We screen 13 crystals that contain gallium for a minimum direct gap of 0.41 eV, allowing 0.06 eV, with sequential PBEsol calculations in VASP. The table below gives the volume per atom of every candidate from earlier calculations.

| candidate | volume per atom (Å³) |
|---|---|
| Al3Ga2As3P2 (Imm2) | 21.8 |
| AlGaInN3 (Cc) | 12.3 |
| NaGaSe2 (R-3m) | 21.4 |
| Ga3In2As3P2 (Imm2) | 23.7 |
| AlGaTlP3 (Imm2) | 22.3 |
| GaInAg2S4 (I-42m) | 22.3 |
| Ga4N3F3 (C2) | 10.8 |
| GaB2As2P (P3m1) | 15.6 |
| YSc2Ga3N6 (C2) | 10.9 |
| AlGa4P5 (I-4m2) | 20.2 |
| Al2Ga2SbAsP2 (Cm) | 22.9 |
| YScGa2O6 (R3) | 11.2 |
| AlGa5As6 (R3) | 22.7 |

The choice of candidates follows a trend seen in earlier results for crystals that contain gallium. In these, a larger volume per atom usually comes with a smaller minimum direct gap.

AlGa4P5 comes first, with a calculated minimum direct gap of 1.44 eV. Since the result is too high, the next candidate has a larger volume per atom. Ga3In2As3P2 (23.7 Å³) gives 0.27 eV. From a straight line through the two most recent results, the target corresponds to a volume per atom of about 23.3 Å³. The closest remaining crystal is Al2Ga2SbAsP2 (22.9 Å³), with a result of 0.51 eV. The results to date and the search rule narrow the volume per atom of the wanted crystal to the range from 22.9 Å³ to 23.7 Å³. No candidate that we have not yet tried falls within it, so the search stops after three runs. The closest value comes from Al2Ga2SbAsP2, at 0.51 eV.